This experiment searches 10 point defects in crystals that contain zinc for a defect formation energy of 3.39 eV, allowing 0.20 eV either way. Each candidate is calculated separately with PBEsol, using Quantum ESPRESSO. Earlier calculations give the outward shift of the neighbours for every candidate, as the following table shows.

```
candidate    crystal structure                                               defect  mean outward shift of neighbours (Å)
Zn2CdHg3Te6               P3m1           Te vacancy (site 6 of 6), cell of 35 atoms                                  -0.5
Zn2SeS                   P-4m2                         Zn vacancy, cell of 31 atoms                                  -0.1
ZnGa6SiN8                P-42m  N vacancy (next to 3 Ga and 1 Si), cell of 31 atoms                                  -0.1
MgZn5O6                     R3            O vacancy (site 4 of 4), cell of 23 atoms                                  -0.1
ZnAu                 NiAs type                         Zn vacancy, cell of 31 atoms                                  -0.1
MgZnSi2O6                   R3                  Si-on-Mg antisite, cell of 40 atoms                                   0.1
ZnSnN2                     R3m                         Zn vacancy, cell of 27 atoms                                   0.2
MgZnCd2O4                 P3m1           O vacancy (next to 4 Cd), cell of 31 atoms                                  -0.3
Zn2Cd2SeS3                  Pm            S vacancy (site 1 of 3), cell of 31 atoms                                  -0.3
ZnCdSn2O6                   R3                         Zn vacancy, cell of 39 atoms                                   0.1
```

Among point defects in crystals that contain zinc, a larger outward shift of the neighbours has mostly gone together with a higher defect formation energy in earlier results. The search uses this as a guide.

Starting with the Si-on-Mg antisite in MgZnSi2O6, the calculated defect formation energy is 5.63 eV.

The value is too high. We move to a smaller outward shift of the neighbours and take the Zn vacancy in Zn2SeS (-0.1 Å), which gives 3.49 eV.

That is within the tolerance, so this is the crystal the search was meant to find.